We look among 10 crystals of space group P6_322 that contain nitrogen for one whose formation energy is -0.990 eV/atom, to within 0.040 eV/atom. Each candidate is calculated separately with PET-OMat-S in UPET. From earlier calculations, the mean nearest-neighbour distance of each candidate is already known:

```
candidate  mean nearest-neighbour distance (Å)
Pt3N                                     2.131
Fe3N                                     1.907
Ni3N                                     1.880
Mo3N                                     2.086
Zr3N                                     2.271
Co3N                                     1.870
ZrMo2N3                                  2.214
Ti3N                                     2.075
Zr3C2N                                   2.334
W3N                                      2.111
```

Among crystals of space group P6_322 that contain nitrogen, a larger mean nearest-neighbour distance has mostly gone with a lower formation energy in earlier results, so the search uses that. Starting with W3N, we get a formation energy of -0.061 eV/atom. Too high. So next a crystal with a larger mean nearest-neighbour distance: Zr3C2N, whose mean nearest-neighbour distance is 2.334 Å. It gives -1.077 eV/atom. Linear estimate from the last two results: a mean nearest-neighbour distance of about 2.315 Å. The closest remaining candidate is Zr3N (2.271 Å). Result: -0.989 eV/atom. That fits, so the search stops with this crystal after three runs.